Crystals that contain tin: selection by effective electron mass

Among 15 crystals that contain tin, one with an effective electron mass of 0.23 mₑ (tolerance 0.03 mₑ) is sought. Candidates are calculated one by one using PBE in CP2K.

The candidates and their band gaps, as obtained in earlier calculations, are listed here.

| candidate | band gap (eV) |
|---|---|
| Tl2SnCl6 (Fm-3m) | 2.35 |
| SiGeSn2O8 (Pm) | 1.07 |
| CdSnF6 (R-3) | 3.80 |
| CaLa2SnO6 (P2_1/c) | 3.75 |
| Cs2SnPbCl6 (P4/mmm) | 1.45 |
| HfSi2Ge4SnO16 (Cm) | 1.49 |
| Cd2GeSnO6 (R3) | 0.50 |
| ZrHfGeSnO6 (R3m) | 3.13 |
| Ba3GeSnB6O16 (P1) | 3.23 |
| HfSi2SnO8 (P3) | 3.40 |
| BaSrHfSnO6 (F-43m) | 3.46 |
| Sr2SnPbO6 (C2/m) | 0.74 |
| Si2GeSnO8 (P-1) | 1.91 |
| SrCaSn2O6 (Fm-3m) | 0.93 |
| Hf3SnS8 (I-42m) | 0.97 |

For crystals that contain tin, earlier results link a larger band gap to a mostly larger effective electron mass. The next candidate is chosen on that basis.

BaSrHfSnO6 is calculated first and gives 0.35 mₑ. Above target. The next candidate, ZrHfGeSnO6, has a smaller band gap of 3.13 eV and returns 0.48 mₑ. Contrary to the guiding rule, ZrHfGeSnO6 is further from the target. Other factors besides band gap are involved, and the search goes on. Since the result is above target, Si2GeSnO8 is chosen for its smaller band gap of 1.91 eV. It gives 0.28 mₑ. The last two results, joined by a straight line, point to a band gap of roughly 1.60 eV. Next: HfSi2Ge4SnO16 (1.49 eV), result 0.27 mₑ. The result is too high. Cs2SnPbCl6, with a smaller band gap (1.45 eV), follows and gives 0.25 mₑ. That matches the target of 0.23 mₑ, so this crystal is the one sought. The search is complete after five runs.